For VWO5 (Pmn2_1), the biaxial strain in the (001) plane that brings the maximum atomic spin moment to 0.67 μB within 0.01 μB was sought through calculations with LDA in SIESTA. The structures used had been relaxed beforehand with r2SCAN. Results can be obtained at -2.4, -1.2, 0, +1.2 and +2.4 %, and at no other settings.

The search was begun at 0 %, where 0.73 μB was obtained.

As the value was too high and the direction of change was not yet known, a second run was made at -2.4 %. It gave 0.67 μB.

This lies within the tolerance, and the search was ended after two runs.